Target: a density of 11.29 g/cm³ for Cu3Rh (Cmmm), within 0.06 g/cm³. Calculations with PBEsol in VASP search over share of Cu replaced by Ag. Available settings for runs: 0, 33.3, 66.7 and 100 %, and none in between.

The first run, at 33.3 %, gives 10.50 g/cm³. This is below the target. To find the direction, a second run follows at 66.7 %, giving 10.90 g/cm³. A straight line through the last two runs reaches the target at about 99 %. The nearest available setting, 100 %, gives 11.27 g/cm³. This is within tolerance of the target, 11.29 g/cm³, and the search ends after three runs.